### Finding the strain along [100] under uniaxial stress that gives ZrHf3O8 (Amm2) a wanted volume per atom

For ZrHf3O8 (Amm2), we look for the strain along [100] under uniaxial stress that brings the volume per atom to 11.11 Å³, within 0.01 Å³. Each setting is calculated with optB88-vdW, using CP2K 2026.2. Possible runs are restricted to the settings -1.6, -0.8, 0, +0.8 and +1.6 %.

We start at -1.6 % and obtain 11.02 Å³. So far the result is too low. From physics we know that stretching a crystal usually gives it more volume. Following that, the next run is at 0 %, which gives 11.07 Å³. Drawing a straight line through the last two points puts the target near +1.28 %. We run at +1.6 %, the closest setting, and get 11.13 Å³. A straight line through the last two runs reaches the target at about +1.07 %. The nearest available setting is +0.8 %, which gives 11.10 Å³. That is close enough to the target 11.11 Å³, and the search ends after four runs.